### Searching crystals that contain arsenic for a given band gap

The question is which of 17 crystals that contain arsenic reaches a band gap of 0.437 eV, give or take 0.060 eV. Each candidate gets its own revPBE calculation in FLEUR. The structures themselves were relaxed beforehand with PBEsol. What we do know up front is the mean atomic mass of every candidate:

| candidate | structure | mean atomic mass (u) |
|---|---|---|
| AlInAsP | Pmm2 | 62 |
| GaInAs2 | P-4m2 | 84 |
| GaAs | wurtzite | 72 |
| SnAs | rock salt | 97 |
| Cr4MoAs4C | P3m1 | 62 |
| DyAs | rock salt | 119 |
| InAs | wurtzite | 95 |
| Ca4AsPO | I4mm | 40 |
| OsAs2 | Pnnm | 113 |
| AlIn2As2P | P3m1 | 73 |
| AlInAsP | P3m1 | 62 |
| RuAs2 | Pnnm | 84 |
| Al2Ga2AsP3 | Amm2 | 45 |
| Al3As2P | Imm2 | 44 |
| InAs | zinc blende | 95 |
| Ga2InAsP2 | P3m1 | 65 |
| YAs | rock salt | 82 |

So to pick the next candidate, we lean on what earlier results show for crystals that contain arsenic: those with a higher mean atomic mass mostly have a smaller band gap. We begin with DyAs and get a band gap of 0.000 eV. This is too low. A crystal with a lower mean atomic mass is next. This is SnAs, with a mean atomic mass of 97 u. It gives 0.000 eV. Too low. Next is YAs, whose mean atomic mass is lower at 82 u, and it gives 0.000 eV. Since the result is below the target, we pick Ga2InAsP2 with its lower mean atomic mass of 65 u. That gives 0.721 eV. From a straight line through the last two results, the target sits at about 72 u in mean atomic mass. Nearest of the remaining candidates is GaAs (72 u), which gives 0.484 eV. This one meets the target of 0.437 eV within the tolerance, which makes it the crystal we were after.